Which of the crystals of space group R32 has the target mean nearest-neighbour distance?

The aim is to find, among 11 crystals of space group R32, one whose mean nearest-neighbour distance is 2.41 Å to within 0.03 Å. Each candidate is calculated in turn with PBEsol, using GPAW. We already have the mean atomic mass for all candidates, as listed below.

| candidate | mean atomic mass (u) |
|---|---|
| Nb3V3Si2 | 60.96 |
| Cr3Mo3Ge2 | 73.64 |
| Nb3Cr3Si2 | 61.36 |
| Cr3Mo3Pb2 | 107.28 |
| LaYAl2O6 | 37.78 |
| MgSiO3 | 20.08 |
| SiO2 | 20.03 |
| Cr3Mo3Si2 | 62.50 |
| LaAl2BiO6 | 49.78 |
| Cr3Mo3Sn2 | 85.16 |
| Nb3Cr3Ga2 | 71.77 |

To pick the next candidate, it helps that in earlier results for crystals of space group R32, those with a higher mean atomic mass mostly had a larger mean nearest-neighbour distance.

We start with LaAl2BiO6, which gives a mean nearest-neighbour distance of 2.01 Å. Too low a value calls for a higher mean atomic mass. The candidate Cr3Mo3Sn2, with 85.16 u, is calculated next and gives 2.51 Å. A straight line through the last two results puts the target at a mean atomic mass of about 78.08 u. Of the candidates left, Cr3Mo3Ge2 comes nearest (73.64 u), and it gives 2.43 Å. So this is the one, and no further candidates need checking.